Finding the biaxial strain in the (001) plane that gives Ge2SnPbSe4 (Pm) a chosen band gap

For Ge2SnPbSe4 (Pm), we look for the biaxial strain in the (001) plane that gives a band gap of 0.58 eV (within 0.01 eV). Calculations with LDA in the unnamed plane-wave code will tell us. All structures had already been relaxed with rVV10. The calculations here used those structures. Keep in mind that we cannot pick any setting we like. Runs exist for 0, +0.75, +1.5 and +2.25 % and nothing else.

The first run is at 0 %. It gives 0.44 eV. The first run sat at the edge of the available settings. Its result was too low, so every remaining candidate lies on one side. We try +0.75 % and get 0.51 eV. A linear estimate from the last two runs puts the target near +1.50 %. We take the closest setting we have, +1.5 %. The result is 0.58 eV. This is close enough to the target of 0.58 eV. We stop here.

Here is the full list of runs. The order is the order of calculation.

| strain (%) | band gap (eV) |
|---|---|
| 0 | 0.44 |
| 0.75 | 0.51 |
| 1.5 | 0.58 |